## The mean nearest-neighbour distance of LaC2 (I4/mmm) as a function of the pressure

Using the unnamed code with PBEsol, runs at several settings were made to find the pressure at which the mean nearest-neighbour distance of LaC2 (I4/mmm) is 1.7178 Å, within 0.0010 Å. Only the settings 0, 4, 8 and 12 GPa were available for the runs.

I started with a run at 0 GPa, which gives 1.7352 Å. It is known that pressure usually brings the atoms closer together. As the current value was too high, this pointed towards 4 GPa, and that run returned 1.7257 Å.

From a linear estimate based on the last two runs, the target should be reached at about 7.3 GPa. Running at the nearest available setting, 8 GPa, gives 1.7172 Å. This meets the target of 1.7178 Å within the tolerance, which brought the search to an end.

All the runs discussed so far are summarised below in the sequence in which they were performed.

| pressure (GPa) | mean nearest-neighbour distance (Å) |
|---|---|
| 0 | 1.7352 |
| 4 | 1.7257 |
| 8 | 1.7172 |